For WGeO5 (I4mm), the question is what pressure gives a lattice parameter a of 5.0425 Å, within 0.0010 Å. Runs at different settings were calculated in VASP 6.6.1 with PBEsol. No settings other than 0, 1.5, 3, 4.5 and 6 GPa can be used in the calculations.

The search starts at 3 GPa, where the result is 5.0488 Å.

The current result is too high. From physics it is known that pressure usually shortens the lattice parameters. Following this, the next run used 6 GPa and gave 5.0359 Å.

The last two results suggest, using a straight line, that the target lies at about 4.5 GPa. The run at 4.5 GPa, the nearest available setting, gives 5.0420 Å.

This is within the tolerance of the target, so the search ends here.